We want the pressure that brings the volume per atom of GaIn2SeS3 (P3m1) to 22.5 Å³, to within 0.1 Å³. Calculations with PBE+D3(BJ) in GPAW are used to find it. Runs are limited to 0, 1.5, 3, 4.5 and 6 GPa, and no other setting can be chosen.

The search begins with a run at 0 GPa, which gives 24.6 Å³. The current value is too high. Since pressure lowers the volume per atom, the next setting has to lie on the side that corrects this, which is 1.5 GPa. It gives 23.7 Å³. The linear estimate from the last two runs is about 3.5 GPa, so the next run is at 3 GPa, the nearest available setting. It gives 23.1 Å³. A linear estimate based on the last two runs points to about 4.5 GPa. At 4.5 GPa, the closest setting available, we obtain 22.5 Å³. Since this is close enough to 22.5 Å³, within the tolerance, no further runs are needed. The search took four runs in total.